The goal is a band gap of 0.487 eV for AlBPN (P-6m2), within 0.005 eV. We change the biaxial strain in the (0001) plane and calculate the band gap with HSE06@PBE, using GPAW. The structures used here come from an earlier relaxation with PBE+D3(BJ), which is another method. Only the settings -2, -1, 0, +1 and +2 % can be used for the runs.

The search starts at 0 %, with a result of 0.454 eV.
Too low. With only one run, the direction is unknown. So we try -2 % next and get 0.394 eV.
From the last two runs, a straight line points to about +1.1 %. We use +1 %, the nearest available setting. The result is 0.473 eV.
A straight line through the last two points crosses the target near +1.5 %. The closest setting we can run is +2 %. It gives 0.487 eV.
That meets the target of 0.487 eV. No more runs are needed.

The next table shows every run described above, in order.

```
strain (%)  band gap (eV)
0                   0.454
-2                  0.394
1                   0.473
2                   0.487
```